This entry follows a search through 17 films that contain lead for an electron affinity of 3.35 eV, within 0.06 eV. Each candidate is calculated in turn with PBE, using VASP 6.6.1.

Earlier calculations give the band gap of each candidate, listed below.

| candidate | crystal structure | film | band gap (eV) |
|---|---|---|---|
| SnPb2S3(110) | I4/mmm | 6.0 Å | 1.444 |
| Sn4PbSe5(100) | I4/mmm | 4.3 Å | 1.241 |
| Na2MgPb(10-10) | P6_3/mmc | 4.5 Å | 0.155 |
| PbF2(111) | fluorite | 13.8 Å | 4.270 |
| SnPbTeS(100) | Pmmn | 8.7 Å | 0.446 |
| Pb5Se3S2(110) | C2/m | 4.1 Å | 0.763 |
| PbS(001) | rock salt | 17.7 Å | 1.106 |
| SnPb2Te2Se(10-10) | P-3m1 | 7.8 Å | 0.685 |
| Sn2PbS3(10-10) | P-3m1 | 14.5 Å | 0.755 |
| Sn4PbTe5(110) | I4/mmm | 9.7 Å | 0.416 |
| Pb2SeS(11-20) | P3m1 | 5.0 Å | 1.771 |
| TiSnPb2O6(010) | Amm2 | 8.0 Å | 2.215 |
| Pb2TeS(110) | P4/mmm | 9.5 Å | 0.325 |
| Pb5Se2S3(100) | Imm2 | 4.3 Å | 1.669 |
| SnPbTe2(110) | P4/mmm | 13.0 Å | 0.742 |
| Si3PbC4(11-20) | P3m1 | 8.1 Å | 0.259 |
| Pb3Te2Se(11-20) | P-3m1 | 4.6 Å | 1.239 |

Earlier results for films that contain lead show that those with a larger band gap mostly have a smaller electron affinity. This helps decide which candidate to try next.

Starting with SnPb2S3(110), we get 2.91 eV. The result is below the target, so the next candidate should have a smaller band gap. SnPb2Te2Se(10-10), with 0.685 eV, comes out at 4.04 eV. From the last two results, a straight line suggests a band gap of roughly 1.148 eV. We try PbS(001) (1.106 eV), the nearest remaining, and get 3.36 eV. That matches the target of 3.35 eV, so the search ends here.